**Screening crystals of four elements for a target minimum direct gap**

Calculations with LAK, performed in VASP for one candidate at a time, are used to find which of 9 crystals of four elements has a minimum direct gap of 3.8 eV to within 0.1 eV. Prior to these calculations, all structures were relaxed with PBE.

The candidates are listed below together with their mean atomic mass, which is known beforehand.

| candidate | structure | mean atomic mass (u) |
|---|---|---|
| InPb2BiO6 | Fm-3m | 83 |
| Cd2GeSnO6 | R3 | 51 |
| GaInSbAs | R3m | 95 |
| NaLiTa2O6 | P4/mmm | 49 |
| Be2CdHgTe4 | P3m1 | 105 |
| La2MgTiO6 | P2_1/c | 45 |
| Sr2NbBiO6 | Pmm2 | 57 |
| SrHf2PbO6 | P4/mmm | 75 |
| WMoTeO9 | P3m1 | 46 |

Earlier results for crystals of four elements show that those with a higher mean atomic mass mostly have a smaller minimum direct gap. This guides the choice of candidates.

1. Starting with Cd2GeSnO6, one obtains a minimum direct gap of 2.0 eV.
2. This is too low, so a crystal with a lower mean atomic mass is taken next. The choice is La2MgTiO6, with a mean atomic mass of 45 u, and it gives 3.8 eV.

It is thus the crystal that was sought, and the search ends here.